Tuning the mean nearest-neighbour distance of TeSO6 (R-3) through the pressure

The task is to find the pressure at which TeSO6 (R-3) has a mean nearest-neighbour distance of 1.7123 Å. A deviation of 0.0005 Å is allowed. Each run uses TPSS in VASP. Only a fixed set of settings is available. These are 0, 1.5, 3 and 4.5 GPa.

We start at 0 GPa. The result is 1.7156 Å. The result so far is too high. We know that pressure usually brings the atoms closer together. So the next run uses 1.5 GPa. It gives 1.7123 Å. The result agrees with 1.7123 Å within the tolerance. The search ends after two runs.